Finding the share of Pd replaced by Au that gives Pd (fcc) a chosen density

At which share of Pd replaced by Au does the density of Pd (fcc) come to 12.045 g/cm³, within 0.300 g/cm³? The following runs with r2SCAN in the unnamed plane-wave code settle this. Runs are limited to 0, 25, 50, 75 and 100 %, and no other setting can be chosen.

We start at 50 % and obtain 15.581 g/cm³. This is above the target, and one run does not show which way to go, so a second run is made at 0 %. It gives 11.849 g/cm³.

Since this is close enough to 12.045 g/cm³, within the tolerance, no further runs are needed. The search took two runs in total. If one interpolates between the runs, 12.045 g/cm³ itself falls at about 2.6 %.